Here the aim is to adjust the biaxial strain in the (110) plane until the volume per atom of Cu2HgGeS4 (I-42m) comes within 0.04 Å³ of 19.93 Å³. Each run is a calculation with HSE06 in the unnamed code. It should be kept in mind that runs are possible at -3, -2, -1 and 0 % and at no other settings.

Our starting point is 0 %, which gives 20.18 Å³. Our result is too high, and we use what is known to decide the next step. As stretching a crystal usually gives it more volume, the appropriate setting is -2 %. With it we obtain 19.68 Å³. A linear estimate from the last two runs places the target near -1.0 %. The closest setting we can use is -1 %, and there the result is 19.93 Å³. This is within the tolerance of the target, so the search ends here after three runs.